Search for the biaxial strain in the (0001) plane that sets the band gap of CaMg2Sb2 (P-3m1)

This section searches for the biaxial strain in the (0001) plane that gives CaMg2Sb2 (P-3m1) a band gap of 0.490 eV, with a tolerance of 0.020 eV. All runs use LDA, as implemented in FLEUR. All calculations start from structures relaxed with PBEsol. The available settings are limited to 0, +1, +2 and +3 %.

The search begins at 0 %, with a result of 0.690 eV. The value from the first run, at the end of the range, is too high. The search therefore continues on the one remaining side with +1 %, which yields 0.582 eV. A linear estimate from the last two runs places the target near +1.9 %. The closest setting that can be run is +2 %, and it gives 0.480 eV. With this result inside the tolerance, the search is complete after three runs.